# Screening crystals that contain beryllium for a specified product of resistivity and mean free path

Among 10 crystals that contain beryllium, a crystal is sought with a product of resistivity and mean free path of 11.449 ×10⁻¹⁶ Ω m², within a tolerance of 0.300 ×10⁻¹⁶ Ω m². The product of resistivity and mean free path of each candidate is calculated in turn with PBE, using VASP 6.6.1. Previous calculations supply the following values of the volume per atom for the candidates.

```
candidate  structure  volume per atom (Å³)
BeNi       CsCl type                   8.9
Ti3Be           Immm                  15.1
TiBe            Imma                  12.7
BePd       CsCl type                  11.3
ZrBe            C2/m                  16.3
BeCo       CsCl type                   8.7
BeAl2Ni3       P-3m1                  11.2
TiBe3           Immm                  10.6
ZrBe5            R32                  11.7
Be2AlNi3       P-3m1                  10.1
```

Previous results for crystals that contain beryllium indicate that the product of resistivity and mean free path is mostly larger where the volume per atom is larger. This relation informs the selection.

For Be2AlNi3, the first candidate, the calculation yields 6.858 ×10⁻¹⁶ Ω m². Since the value falls short of the target, the next candidate should have a larger volume per atom. The choice falls on TiBe (12.7 Å³), which gives 11.290 ×10⁻¹⁶ Ω m². The result matches the target of 11.449 ×10⁻¹⁶ Ω m², so this crystal is the one sought.